This section follows a search through 13 lead-doped crystals for a substitution energy of 1.596 eV, with a tolerance of 0.200 eV, where each candidate was calculated in turn with PBEsol in VASP 6.6.1. Known from earlier work, the distance to the site's neighbours of each candidate appears in the table below.

```
candidate  crystal structure                             defect  mean distance to neighbours (Å)
Y2MgS4                spinel         Pb-doped, cell of 28 atoms                            2.796
Li2O            antifluorite         Pb-doped, cell of 24 atoms                            2.339
ScSbTe3                    –  Pb-doped, sheet, cell of 20 atoms                            3.161
LaZnAgAs2               P3m1         Pb-doped, cell of 30 atoms                            2.867
ZrGaCo2              Heusler         Pb-doped, cell of 32 atoms                            2.680
TiNbCN                P4/mmm         Pb-doped, cell of 32 atoms                            2.266
Li3Sb               P6_3/mmc         Pb-doped, cell of 24 atoms                            3.112
MgAlInO4                 R3m         Pb-doped, cell of 28 atoms                            2.186
MgVCrO4                 Imma         Pb-doped, cell of 28 atoms                            2.329
InAlSb2                  R3m         Pb-doped, cell of 28 atoms                            2.964
MgCu4Sn                F-43m         Pb-doped, cell of 24 atoms                            2.955
MgIn2                 I4/mmm         Pb-doped, cell of 27 atoms                            3.272
ZrHfN2                 P-6m2         Pb-doped, cell of 36 atoms                            2.476
```

The choice of candidates was guided by a trend seen earlier for lead-doped crystals: where the distance to the site's neighbours is larger, the substitution energy is mostly lower.

The first candidate is Pb-doped InAlSb2, whose substitution energy comes out as 0.915 eV.

As the result falls short of the target, Pb-doped LaZnAgAs2, with a smaller distance to the site's neighbours of 2.867 Å, is calculated next and gives 1.672 eV.

This is the crystal that was sought, and the search ends here.